Crystals that contain molybdenum screened for a target maximum zone-centre phonon frequency without LO shift

The aim is to identify, among 17 crystals that contain molybdenum, one with a maximum zone-centre phonon frequency without LO shift of 239.2 cm⁻¹ (within 30.0 cm⁻¹), calculating candidates one after another with LDA in the unnamed code.

Below, the candidates are listed together with their mean atomic mass, which is known beforehand.

| candidate | structure | mean atomic mass (u) |
|---|---|---|
| MoSO6 | P42_12 | 28.00 |
| WMo2C3 | P-6m2 | 68.63 |
| MoO2 | rutile | 42.65 |
| MoSiC2 | P6_3mc | 37.01 |
| Nb2MoN3 | Cmcm | 53.96 |
| WMo2 | CdI2 type | 125.25 |
| MoN | P6_3/mmc | 54.98 |
| CrMoO6 | P42_12 | 30.49 |
| W3Mo5N8 | Pmm2 | 71.46 |
| AlNi2Mo | Heusler | 60.08 |
| Nb3Co7Mo3 | R3m | 75.32 |
| Nb2PtIrMo4 | Pm | 119.61 |
| MoPb2 | P6_222 | 170.12 |
| TiMoN2 | P4/mmm | 42.96 |
| WMo2 | P-3m1 | 125.25 |
| MoSe2 | P6_3/mmc | 84.63 |
| InMo3Te3 | P6_3/m | 112.21 |

In earlier results for crystals that contain molybdenum, a higher mean atomic mass usually came with a lower maximum zone-centre phonon frequency without LO shift. Candidates were selected with this in mind.

The first candidate is MoSe2, with a calculated maximum zone-centre phonon frequency without LO shift of 356.9 cm⁻¹. Too high. A crystal with a higher mean atomic mass is chosen, Nb2PtIrMo4 (119.61 u), and gives 308.3 cm⁻¹. Joining the last two results by a straight line gives an estimated mean atomic mass of about 169.34 u, and MoPb2, with 170.12 u, is the closest candidate left. Its result is 162.7 cm⁻¹. Below target. Next is WMo2 (CdI2 type), chosen for its lower mean atomic mass (125.25 u), with the result 243.9 cm⁻¹. This crystal is therefore the one sought, and the search ends here.